The task is to find, among 15 crystals of three elements, a crystal whose band gap is 3.5 eV within 0.1 eV. Each candidate is computed in turn with LDA in CP2K 2026.2.

The formation energy of each candidate is known from earlier calculations and is listed in the table below.

| candidate | formation energy (eV/atom) |
|---|---|
| GeSn3Te8 (P2/m) | -0.09 |
| Al4AsP3 (R3m) | -0.60 |
| SnSO (P4/nmm) | -0.78 |
| MgCd4Te5 (R3m) | -0.46 |
| AlB2Sb3 (P-6m2) | 0.54 |
| Ga8As5P3 (Amm2) | -0.36 |
| Hg4TeS3 (I-42m) | -0.23 |
| ZrSnO4 (I4_1/a) | -2.80 |
| MgZnSe2 (Pmc2_1) | -0.91 |
| Mg3ZnSe4 (Cm) | -1.03 |
| Al2Ge2Se5 (P-3m1) | -0.54 |
| MgCo2O4 (Cmcm) | -1.68 |
| Si5Ge2Sn (Amm2) | 0.07 |
| GeSnS2 (Pm) | -0.43 |
| ZrSiO4 (F-43m) | -3.18 |

Among crystals of three elements, earlier results show that the band gap is mostly smaller where the formation energy is higher. This rule guides the search.

A first calculation on MgCo2O4 returns 0.3 eV.

Too low, then. Next is ZrSiO4, whose formation energy of -3.18 eV/atom is lower, and it yields 4.9 eV.

The last two results, joined by a straight line, point to a formation energy of about -2.72 eV/atom. Nearest among those left is ZrSnO4 (-2.80 eV/atom), which yields 3.5 eV.

Here we have found the crystal in question, and no further run is needed.